## Dependence of the mean nearest-neighbour distance of TiSi (Cmmm) on the biaxial strain in the (010) plane

Calculations with optB86b-vdW, performed in VASP, are used to find the biaxial strain in the (010) plane at which TiSi (Cmmm) has a mean nearest-neighbour distance of 2.622 Å, allowing a deviation of 0.003 Å. Calculations are available only at the settings -1, -0.5, 0, +0.5 and +1 %.

A first calculation at 0 % gives a value of 2.634 Å.

It is established that stretching a crystal usually moves its atoms apart. Since the value so far is too high, the search moved to −1 %, where the calculation gave 2.608 Å.

A linear estimate from the last two results places the target near −0.46 %. The closest setting that can be used is −0.5 %, and it yields 2.621 Å.

Since this value is within the tolerance of the target value, no further runs are needed.